The aim is to identify the share of Os replaced by Ru for which the Debye temperature of TiOs (CsCl type) equals 498 K to within 3 K. This is addressed by calculations with VASP at the PBEsol level. Runs are possible at 0, 33.3, 66.7 and 100 % only, and no other settings were considered.

At 66.7 %, a value of 471 K is obtained. A second run is required because the first value lies below the target and a single point does not indicate the direction. At 100 %, 499 K is obtained.

The result therefore agrees with the target of 498 K within the tolerance, so no further runs were made. In total, two runs were required. The setting that would give exactly 498 K is estimated by interpolation to be about 98.8 %.